This search asks which of 11 crystals of space group Imm2 reaches a formation energy of -2.81 eV/atom, within 0.10 eV/atom. The formation energy is computed for a single candidate at each step, with LAK in VASP. Here is the volume per atom of each candidate, as found in earlier calculations.

| candidate | volume per atom (Å³) |
|---|---|
| TiTaVN3 | 9.96 |
| Zr2NbCN2 | 12.22 |
| Si3Ge5Sn2 | 25.16 |
| Zr2SiGeO8 | 10.90 |
| Ga3In2As5 | 26.26 |
| Si3Ge5Pb2 | 26.22 |
| Hf2SiGeO8 | 10.66 |
| Hf2NbCN2 | 11.81 |
| TiVWN3 | 9.75 |
| Ti2SiGeO8 | 9.66 |
| Si2Ge | 21.44 |

Earlier results for crystals of space group Imm2 show that those with a larger volume per atom mostly have a higher formation energy. We use this to guide the choice. We start with Si3Ge5Sn2, whose formation energy comes out as 0.08 eV/atom. Too high. We move to Ti2SiGeO8, whose volume per atom is smaller at 9.66 Å³, and get -2.83 eV/atom. With this result within the tolerance, we have found our crystal after two runs in total.